**Search over share of P replaced by Bi for a target mean nearest-neighbour distance of PtP2 (Pa-3)**

At which share of P replaced by Bi does the mean nearest-neighbour distance of PtP2 (Pa-3) reach 2.8064 Å, within 0.0300 Å? PET-OMat-S calculations in UPET 0.3.1 are used to find out. The accessible settings are limited to 0, 25, 62.5, 75 and 100 %.

We start at 0 % and obtain 2.2649 Å. Since the first run, at the extreme setting, came out too low, the search can only move in one direction. 62.5 % comes next and gives 2.5628 Å. The change was in the right direction but too small, so the next run is at 100 %. It gives 2.8263 Å. The tolerance is met, and the search concludes.